Let me now determine at which pressure the density of HfMoN2 (P-6m2) equals 11.306 g/cm³ to within 0.020 g/cm³. I calculate it with LAK, running VASP. Runs are possible at 0, 3, 6, 9 and 12 GPa, and at no other settings.

I begin at 6 GPa, which gives 11.429 g/cm³.

The current result is too high. I use the fact that pressure raises the density, so 0 GPa is the natural next step. It gives 11.204 g/cm³.

Drawing a straight line through the last two results, I expect the target near 2.7 GPa. I take the closest available setting, 3 GPa, and get 11.318 g/cm³.

That is within the tolerance, so I stop here.